# Locating a crystal with a specified ionisation energy among films with (010) faces

Among 12 films with (010) faces, a crystal with an ionisation energy of 4.5 eV, within 0.1 eV, was sought. Candidates were calculated one after another with PBEsol in the unnamed code.

Before the search, the mean nearest-neighbour distance of every candidate was available from earlier work, and these values were tabulated as follows.

```
candidate        crystal structure                     film  mean nearest-neighbour distance (Å)
Cd4Se3S(010)                    Cm                    4.3 Å                                 2.50
HfSiO4(010)                   Cmmm                   13.0 Å                                 1.85
SrS3(010)                     Aea2                    8.1 Å                                 2.29
Na2HfZnO4(010)                C2/m                    4.7 Å                                 2.04
K2BiSbTe4(010)                C2/m                    4.5 Å                                 2.97
BaMgF4(010)                 Cmc2_1                   14.6 Å                                 2.07
Cu2GeS3(010)                  Imm2                    5.5 Å                                 2.20
TlAgTe(010)                   Pnma                    9.7 Å                                 2.86
Si7C(010)                       Cm                    3.6 Å                                 2.04
Ba2LaTaO6(010)                C2/m                    9.1 Å                                 2.14
NaInI2(010)                      –  12 Å, Na at the surface                                 3.17
Pb5Te2Se2S(010)                R3m                    4.4 Å                                 2.82
```

For films with (010) faces, a larger mean nearest-neighbour distance had mostly coincided with a lower ionisation energy in earlier results, so candidates were selected with this in mind. The search began with BaMgF4(010), which gave 8.0 eV. Since the result was too high, the next candidate was chosen with a larger mean nearest-neighbour distance. This was K2BiSbTe4(010) (2.97 Å), which gave 4.3 eV. From the last two results, a straight line suggested a mean nearest-neighbour distance of about 2.92 Å. Among those left, TlAgTe(010) was nearest at 2.86 Å, and its result was 4.5 eV. This crystal therefore matched the target of 4.5 eV, and the search was complete after three runs.